# Which of the crystals that contain silicon has the wanted linear thermal expansion coefficient at 300 K

The question is which of 13 crystals that contain silicon has a linear thermal expansion coefficient at 300 K of 7.34 ×10⁻⁶/K, within 0.30 ×10⁻⁶/K. We calculate the linear thermal expansion coefficient at 300 K one candidate at a time, with PET-OMAD-S in UPET 0.3.1. For each candidate the formation energy is known from earlier calculations, and the values are as follows.

```
candidate      structure  formation energy (eV/atom)
TiSi                Pnma                     −0.8558
TiPtSi      half-Heusler                     −0.9819
TiSi2               Fddd                     −0.6714
OsSi               P2_13                     −0.3983
Si5Ge3             P-4m2                      0.0095
Si4Ge3C            P-43m                      0.1638
Pd2Si       antifluorite                     −0.6975
TiSiSe            P4/nmm                     −0.9691
Si2GeSn            P-4m2                      0.1033
MoSi2             I4/mmm                     −0.5984
SiSn         zinc blende                      0.1398
Hf4SiGe3S4         I-42m                     −1.1954
ZrSiSe            P4/nmm                     −1.1864
```

Among crystals that contain silicon, a higher formation energy has mostly gone with a smaller linear thermal expansion coefficient at 300 K in earlier results. We use this to decide which candidate to try.

The first candidate is Pd2Si, and its linear thermal expansion coefficient at 300 K comes out as 10.04 ×10⁻⁶/K. That is too high, so we turn to a crystal with a higher formation energy: Si5Ge3, whose formation energy is 0.0095 eV/atom. It gives 3.52 ×10⁻⁶/K. From a linear estimate based on the last two results, the target lies at a formation energy of about −0.4047 eV/atom. The nearest remaining candidate, OsSi with −0.3983 eV/atom, gives 4.43 ×10⁻⁶/K. Since the value is too low, we pick a candidate with a lower formation energy. That is TiSi2, at −0.6714 eV/atom, which yields 10.41 ×10⁻⁶/K. If we draw a straight line through the last two results, the target falls at a formation energy of roughly −0.5312 eV/atom. The closest candidate left is MoSi2, at −0.5984 eV/atom, which yields 7.33 ×10⁻⁶/K. This crystal satisfies the requirement, and we can stop after five runs.